## A screen of crystals that contain cadmium for a chosen maximum zone-centre phonon frequency without LO shift

The task is to find, among 12 crystals that contain cadmium, a crystal whose maximum zone-centre phonon frequency without LO shift is 366.07 cm⁻¹, within 8.00 cm⁻¹. Each candidate is calculated in turn with PET-MAD-S 1.6 as implemented in UPET 0.3.1.

As a starting point, the table below gives the mean nearest-neighbour distance of each candidate, taken from earlier calculations.

```
candidate    structure  mean nearest-neighbour distance (Å)
Cd3PbS4            R3m                                2.576
LuCdGe          P6_3mc                                2.808
Cd2PbF6         I4/mmm                                2.376
CdSiN2             R3m                                1.831
CdPbSe2            R3m                                2.727
K4CdSb2           R-3m                                3.187
Sr3CdF8          Pm-3m                                2.416
Mg2ZnCdSe4          Cm                                2.525
Cd3TeSeS            Cm                                2.618
CdCu2SiSe4         I-4                                2.381
Cd4Pb4SeS7          Cm                                2.631
Cd3SnTe2Se2       Pmmm                                2.954
```

In crystals that contain cadmium, as earlier results show, those with a larger mean nearest-neighbour distance mostly have a lower maximum zone-centre phonon frequency without LO shift. The search is directed accordingly.

Starting with Cd3SnTe2Se2, we obtain a maximum zone-centre phonon frequency without LO shift of 133.20 cm⁻¹. The result lies below the target. Moving to a smaller mean nearest-neighbour distance, we calculate Cd3TeSeS (mean nearest-neighbour distance 2.618 Å) and find 259.65 cm⁻¹. A straight line through the last two results puts the target at a mean nearest-neighbour distance of about 2.335 Å. Of the crystals left, Cd2PbF6 comes nearest, with 2.376 Å, and gives 382.06 cm⁻¹. The last two results define a straight line that reaches the target at a mean nearest-neighbour distance of about 2.408 Å. The nearest candidate still available is Sr3CdF8, with 2.416 Å, and its result is 365.53 cm⁻¹. This value agrees with the target of 366.07 cm⁻¹ within the tolerance, so this crystal is the one looked for.